Strain along [100] under uniaxial stress needed for the target mean nearest-neighbour distance of HfO2 (rutile)

At which strain along [100] under uniaxial stress does the mean nearest-neighbour distance of HfO2 (rutile) come to 2.0689 Å, within 0.0005 Å? We answer this with PET-OMAD-S+D3(BJ) calculations in UPET. Only the settings 0, +1.2, +2.4 and +3.6 % are available for runs.

The first run, at +3.6 %, gives 2.0754 Å.

The value so far is too high. Since stretching a crystal usually moves its atoms apart, the next run used +2.4 %, which gave 2.0736 Å.

The last two runs, joined by a straight line, point to about -0.7 %. The nearest setting available is 0 %, which gives 2.0656 Å.

A straight line through the last two results meets the target at about +1.0 %, so we run at the nearest available setting, +1.2 %, and get 2.0691 Å.

That lies within tolerance of the target of 2.0689 Å. The search ends after four runs.

The runs described above are collected below in the order they were carried out.

```
strain (%),mean nearest-neighbour distance (Å)
3.6,2.0754
2.4,2.0736
0,2.0656
1.2,2.0691
```